We look for a degree of spin polarisation near the Fermi level of 84.6 %, within 2.0 %, among 10 crystals of four elements. One crystal is calculated at a time. The method is LDA, and the program is VASP 6.6.1. For every candidate, the mean atomic mass is already available. The list follows.

```
candidate,structure,mean atomic mass (u)
CoNiCuPt,Pmmm,94.1
Y2MnAlO6,P4/mmm,35.6
Sc2MnAlO6,P4/mmm,26.8
FeCoNiPt,Pmmm,92.1
TiVPb2S6,Pmm2,70.6
MnCoNiPt,Pmmm,91.9
La2AlFeO6,P4/mmm,45.7
TiVPb2Se6,Pmm2,98.7
Lu2MnAlO6,P4/mmm,52.8
MnAlBi2O6,P4/mmm,59.6
```

For crystals of four elements, earlier data link mean atomic mass and degree of spin polarisation near the Fermi level in opposite directions. A higher mean atomic mass mostly comes with a lower degree of spin polarisation near the Fermi level. The search follows this link.

Candidate one is TiVPb2S6. Its calculated degree of spin polarisation near the Fermi level is 71.0 %. The value is too low. The next crystal, Lu2MnAlO6, has a lower mean atomic mass of 52.8 u. The result is 83.9 %. This crystal meets the target. No further candidates were checked.